We have 11 crystals of space group I4/mmm and want the one whose minimum direct gap is 2.1 eV, give or take 0.1 eV. Each candidate is calculated separately with LDA in VASP. Before these calculations, the structures had been relaxed with a different method, r2SCAN.

The table below gives the known mean atomic mass of each candidate.

| candidate | mean atomic mass (u) |
|---|---|
| Ca2SiO4 | 24.61 |
| Li2La2Si3O10 | 31.53 |
| SiO2 | 20.03 |
| Sr2TiO4 | 41.01 |
| La2Ag2Si3O10 | 43.40 |
| Sc3InN4 | 38.21 |
| Li2CN2 | 10.78 |
| Ba3In2O6 | 67.06 |
| Ba3Ga2O6 | 58.86 |
| ZnIn2F4 | 53.00 |
| Na2La2Si3O10 | 33.41 |

Among crystals of space group I4/mmm, a higher mean atomic mass has mostly gone together with a smaller minimum direct gap in earlier results, and we can use that to pick candidates.

1. The first candidate is Li2La2Si3O10, and its minimum direct gap comes out at 3.7 eV.
2. Too high. A higher mean atomic mass should help, so La2Ag2Si3O10 is next, with a mean atomic mass of 43.40 u, and it gives 1.5 eV.
3. Drawing a straight line through the last two points, the target sits near a mean atomic mass of 40.16 u. The closest remaining crystal is Sr2TiO4, at 41.01 u, which gives 2.1 eV.

So this crystal is the one, found after three runs.